# Which of the crystals of space group R3m has the wanted minimum direct gap

We search 12 crystals of space group R3m for a minimum direct gap of 2.0 eV, within 0.1 eV, calculating one candidate at a time with LAK in VASP. The geometries were taken from an earlier relaxation with PBE+D3(BJ), a method different from the one used here.

What we know beforehand is the mean atomic mass of every candidate, listed here:

```
candidate	mean atomic mass (u)
BiSb3Te5S	124.4
BiSb3Se6	104.8
Ga2In2Se3S	79.8
InSe	96.9
InS	73.4
MoS2	53.4
Sb2Te2Se	115.5
Sb3AsTe5S	111.0
ZrSeS	67.4
InSbTeSe2	104.4
InTe	121.2
LiInNCl	42.8
```

Earlier results for crystals of space group R3m show that those with a higher mean atomic mass mostly have a smaller minimum direct gap, and we use this to guide the choice of the next candidate.

We start with BiSb3Te5S and obtain a minimum direct gap of 0.3 eV. As this falls short, the next choice is MoS2, whose mean atomic mass of 53.4 u is lower, and its result is 1.9 eV. This crystal satisfies the target of 2.0 eV, which ends the search.